## Tuning the mean nearest-neighbour distance of C (single layer) through the biaxial strain in its plane

Which biaxial strain in its plane brings the mean nearest-neighbour distance of C (single layer) to 1.4638 Å, give or take 0.0020 Å? The answer comes from PBE calculations in SIESTA 5.4.2. The data set covers 0, +0.8, +1.6 and +3.2 % and no intermediate settings.

A first calculation at 0 % yields 1.4412 Å. It is known that stretching a crystal usually moves its atoms apart. With the current value too low, the next setting is +0.8 %, and it gives 1.4527 Å. Drawing a straight line through the last two results puts the target near +1.57 %. The closest setting on offer, +1.6 %, gives 1.4643 Å. That result is close enough to 1.4638 Å, and the search stops after three runs.